## A target elastic constant C44 among crystals that contain barium

Using SevenNet at the SevenNet-0 level, we looked for a crystal among 12 crystals that contain barium whose elastic constant C44 is 61.9 GPa, within 3.0 GPa, one calculation at a time. Previous calculations provide the formation energy for every candidate, listed below.

| candidate | formation energy (eV/atom) |
|---|---|
| BaCaNb2O6 (P4/mmm) | -2.74 |
| BaPbF6 (R-3m) | -2.67 |
| BaAlGaH2O3 (P-62c) | -1.70 |
| BaFe2AsP (I4mm) | -0.75 |
| Ba2ZrTiO6 (P4mm) | -3.18 |
| BaSr2Hf3O9 (P4/mmm) | -3.41 |
| Ba2ZrRuO6 (P4/mmm) | -2.51 |
| Ba3Hf2TaO9 (P4/mmm) | -3.25 |
| BaSrTiNbO6 (P4/mmm) | -2.98 |
| Ba2HfTiO6 (P4/mmm) | -3.27 |
| Ba2SnPbO6 (P4/mmm) | -1.97 |
| BaSr2Ti3O9 (P-3m1) | -3.16 |

Going by earlier results for crystals that contain barium, candidates with a higher formation energy should mostly have a lower elastic constant C44, so the choice is made on that basis.

1. First up is Ba2HfTiO6: its elastic constant C44 comes out at 98.7 GPa.
2. Too high. A higher formation energy should help, so Ba2SnPbO6 (-1.97 eV/atom) comes next, giving 63.1 GPa.

That identifies the crystal sought, and no further candidates are needed.